**A target surface energy sought across films that contain zinc**

The question considered is which of 8 films that contain zinc reaches a surface energy of 1.5 J/m², with a tolerance of 0.1 J/m². The surface energy is computed candidate by candidate, with PET-MAD-S 1.6+D3(BJ) in UPET.

The table below lists, for each candidate, the mean nearest-neighbour distance obtained in earlier calculations.

| candidate | crystal structure | film | mean nearest-neighbour distance (Å) |
|---|---|---|---|
| ZnIn2Se4(101) | I-42m | 5.1 Å | 2.51 |
| ZnAlPS(11-20) | R3m | 17.2 Å | 2.30 |
| Zn2TeS(11-20) | R3m | 6.2 Å | 2.36 |
| Zn5Te3Se2(11-20) | R3m | 8.4 Å | 2.50 |
| Zn3Si2GeN6(10-10) | P31m | 14.0 Å | 1.78 |
| Zn3Se2S(11-20) | P3m1 | 6.0 Å | 2.33 |
| ZnCdSb3I(010) | Cc | 15.0 Å | 2.73 |
| ZnSnAsP(010) | Cc | 12.2 Å | 2.41 |

The search draws on a tendency seen in earlier results for films that contain zinc, where those with a larger mean nearest-neighbour distance mostly have a lower surface energy. The first calculation, for ZnCdSb3I(010), yields 0.7 J/m². Too low, so the search moves to a smaller mean nearest-neighbour distance. ZnAlPS(11-20), with 2.30 Å, gives 0.9 J/m². Since the result is below target, Zn3Si2GeN6(10-10) is chosen for its smaller mean nearest-neighbour distance of 1.78 Å. It gives 1.5 J/m². This crystal is the one that was sought, and the search ends here.